So for GaN (wurtzite), we're looking for the isotropic strain where the band gap comes out at 2.46 eV, within 0.03 eV. The runs are PBEsol, done in the unnamed code. The choices are -3, -2.4, -1.8, -1.2, -0.6 and 0 %. Those are the only settings we can run.

First run: 0 %. Result: 1.88 eV. The first run used the extreme setting. Its value came out too low. That leaves one direction. We try -1.8 % and get 2.23 eV.

A linear estimate from the last two runs says about -2.98 %. Closest available is -3 %. It gives 2.47 eV. That is close enough to 2.46 eV. The search is done after three runs.